The volume per atom of W2Mo (Fmmm) as a function of share of W replaced by Ta

For W2Mo (Fmmm), we want the share of W replaced by Ta at which its volume per atom equals 16.64 Å³ within 0.07 Å³. Runs with r2SCAN in VASP settle this. Only the settings 0, 25, 50, 75 and 100 % were available for the calculations.

The first run, at 25 %, gives 16.17 Å³. Since the value is too low and one run leaves the direction open, we add a run at 0 %, giving 15.88 Å³. Drawing a straight line through the last two results, we expect the target at about 66 %. The nearest setting we can use is 75 %. It gives 16.79 Å³. The runs at 25 % and 75 % lie on either side of the target, so we go to 50 % between them, which gives 16.45 Å³. The settings 50 % and 75 % are neighbours, and the target of 16.64 Å³ lies between their results, yet neither result falls within the tolerance. The closer of the two is 75 %, with 16.79 Å³. A straight line between the two results reaches 16.64 Å³ at about 64 %.

The table below lists all the runs described above, in the order in which they were made.

| share replaced (%) | volume per atom (Å³) |
|---|---|
| 25 | 16.17 |
| 0 | 15.88 |
| 75 | 16.79 |
| 50 | 16.45 |